The question addressed here is which biaxial strain in the (001) plane gives ZrSnPb2O6 (Pmm2) a strain normal to the plane of −0.789 %, to within 0.100 %. Runs are carried out with PBE in CP2K. It should be borne in mind that the workflow permits runs at -1, -0.5, +0.5 and +1 % alone.

Run one is made at +1 % and gives −1.102 %. The value so far is too low. Since a crystal that is stretched in a plane usually gets thinner across it, the next setting lies on the side this indicates, and −0.5 % gives 0.856 %. The target therefore lies between the results at −0.5 % and +1 %, so the next run is at +0.5 %, between the two. It gives −0.587 %. The target of −0.789 % falls between the results for +0.5 % and +1 %, two neighbouring settings, and outside the tolerance of both. The search therefore closes with no setting found. The nearest result is −0.587 %, from +0.5 %, and a straight-line estimate places the target at about +0.70 %.

The table below gives each of the runs described above, in the order in which they were completed.

| strain (%) | normal strain (%) |
|---|---|
| 1 | −1.102 |
| −0.5 | 0.856 |
| 0.5 | −0.587 |